# Screening of crystals that contain germanium for a chosen band gap

Among 9 crystals that contain germanium, one with a band gap of 0.351 eV, within 0.030 eV, was sought by calculating candidates in sequence with GPAW 26.7.0 with local orbitals and PBEsol. I took the structures from an earlier relaxation with r2SCAN. For all candidates the mean atomic mass is known beforehand, as shown here.

| candidate | structure | mean atomic mass (u) |
|---|---|---|
| CdGeP2 | I-42d | 61.7 |
| Ge6TeSe5 | Cm | 79.9 |
| SiGeSn2 | P3m1 | 84.5 |
| Be2SiGeAs3P | P1 | 46.8 |
| MgGeP2 | I-42d | 39.7 |
| ZnCu2GeSe4 | Ama2 | 72.6 |
| Si5Ge3 | Pmm2 | 44.8 |
| Ge5Sn7 | Cm | 99.5 |
| SiGe | Ama2 | 50.4 |

In earlier results for crystals that contain germanium, those with a higher mean atomic mass mostly had a smaller band gap. I relied on this when choosing the next candidate.

A first calculation for SiGe gave 0.437 eV. This is too high, so I turned to a crystal with a higher mean atomic mass: CdGeP2, whose mean atomic mass is 61.7 u. It gave 0.772 eV. Against expectation, CdGeP2 moved the value away from the target, and the mean atomic mass is therefore not the whole story. To bring the value down, I chose Ge6TeSe5, whose mean atomic mass is higher at 79.9 u. Its result was 0.350 eV. Its value matches the target of 0.351 eV within the tolerance, so this is the crystal I was looking for.